Task: among 12 crystals of space group Pmn2_1, find one with a minimum optical phonon frequency of 102 cm⁻¹, within 3 cm⁻¹. Method: PBE. Program: Quantum ESPRESSO 7.5. One candidate per run. Table: volume per atom for each candidate, from earlier calculations.

```
candidate  volume per atom (Å³)
CdZnS2                   22.937
ZnCdTe2                  32.832
FeSbAs                   17.770
MnCdS2                   24.041
Cd2SeS                   27.943
Al2SeS                   25.505
Zr2SiPb                  21.516
In2AsN                   21.723
NbVO5                    13.555
AlHO2                     7.267
InHO2                    10.399
InAlN2                   13.056
```

Among crystals of space group Pmn2_1, a larger volume per atom mostly goes with a lower minimum optical phonon frequency, according to earlier results. We use this to choose the next candidate.

Start with FeSbAs. The run gives 92 cm⁻¹. Below the target. Next candidate: NbVO5, with a smaller volume per atom of 13.555 Å³. Result: 40 cm⁻¹. NbVO5 moved the value away from the target, against the rule of thumb. The volume per atom alone does not decide the result. The search continues. With the result too low, we chose AlHO2, whose volume per atom of 7.267 Å³ was smaller. Its calculation gave 271 cm⁻¹. A linear estimate places the target near a volume per atom of 11.867 Å³. The next candidate is InAlN2 (13.056 Å³), the closest of those remaining, with a result of 102 cm⁻¹. This is the crystal we were looking for. No further candidate is needed.